**Biaxial strain in the (0001) plane and the mean nearest-neighbour distance of TiMoN2 (P3m1)**

At which biaxial strain in the (0001) plane does the mean nearest-neighbour distance of TiMoN2 (P3m1) reach 2.1268 Å, within 0.0010 Å? Calculations with PET-OMat-S in UPET 0.3.1 answer this. The calculations can be done at -3, -2, -1 and 0 % only.

The first run, at -2 %, gives 2.1188 Å. The current result is too low. Because stretching a crystal usually moves its atoms apart, the search turned to -1 %, which gave 2.1265 Å. This meets the target of 2.1268 Å within the tolerance. The search ends after two runs.